The question here is the biaxial strain in the (001) plane at which LiCrRu2 (Heusler) attains an in-plane stress of 4.019 GPa, within 0.400 GPa, and it is answered by calculations with PET-MAD-S 1.6 in UPET. Runs could be performed at -1, -0.5, +0.5 and +1 % and at no other settings.

The first run, at -0.5 %, gives -2.162 GPa.

The value so far was too low. Since more stretching needs more tensile stress, the next run moved to +0.5 %, which gave 1.959 GPa.

A straight line through the last two runs reaches the target at about +1.00 %. The nearest available setting is +1 %, which gives 3.951 GPa.

Since this is within the tolerance of the target value, the search was complete after three runs.